Target: longitudinal speed of sound of 4.012 km/s, tolerance 0.090 km/s, among 12 crystals that contain tantalum. Longitudinal speed of sound is computed per candidate, using SevenNet-l3i5+D3(BJ) in SevenNet.

For each candidate, volume per atom is already known from earlier calculations:

| candidate | volume per atom (Å³) |
|---|---|
| TaCuO3 (R-3c) | 11.1 |
| Ba2TaAlO6 (P4/mmm) | 13.0 |
| Rb2TaNbO6 (I4mm) | 16.7 |
| LaScTa2O8 (P2) | 12.9 |
| Ba3Ta2O8 (R-3m) | 17.8 |
| LiTaO3 (R3c) | 10.6 |
| Ca2TaAlO6 (P4/mmm) | 11.7 |
| YScTa2O8 (P2) | 12.3 |
| Li2TaNbO6 (R-3) | 10.8 |
| TaNbN2 (Imm2) | 10.7 |
| Na2TaNbO6 (R3) | 12.1 |
| Ta6NbSbN8O8 (P1) | 13.7 |

Earlier results for crystals that contain tantalum show that a larger volume per atom mostly comes with a lower longitudinal speed of sound. This guides the choice of candidate.

The first crystal calculated is YScTa2O8, with a longitudinal speed of sound of 5.372 km/s. The result is above target, so Rb2TaNbO6, with a larger volume per atom of 16.7 Å³, is next. It gives 4.334 km/s. Result too high. Next candidate Ba3Ta2O8, volume per atom 17.8 Å³, larger than before. Result 3.999 km/s. The result is close enough to 4.012 km/s, so this crystal is the one. Search finished.